# A search through crystals of space group P-3m1 that contain selenium for a given maximum atomic spin moment

Calculations with PBE+D3(BJ) in GPAW 26.7.0, one candidate at a time, are used to find which of 9 crystals of space group P-3m1 that contain selenium has a maximum atomic spin moment of 1.594 μB, allowing 0.020 μB. Each candidate's density of states near the Fermi level has been calculated before, and those values are collected below.

| candidate | DOS within 0.2 eV of the Fermi level (states/eV per atom) |
|---|---|
| VPt2Se6 | 0.409 |
| HfVSe4 | 0.362 |
| VPt2Te2Se4 | 0.503 |
| HfVSe2S2 | 0.381 |
| VSnSe4 | 0.435 |
| VSn2Se6 | 0.364 |
| V2Se2S | 0.659 |
| VPtSe4 | 0.439 |
| ZrVSe2S2 | 0.425 |

Past results for crystals of space group P-3m1 that contain selenium suggest that a higher density of states near the Fermi level mostly comes with a larger maximum atomic spin moment. The search leans on that tendency when picking candidates.

To start with, VPt2Se6 is calculated and gives 1.445 μB. Since the value is below the target, the search moves to a crystal with a higher density of states near the Fermi level, namely VPt2Te2Se4 (0.503 states/eV per atom), which gives 1.592 μB. The result sits close enough to the target to settle the matter, and the search ends with this crystal after two runs.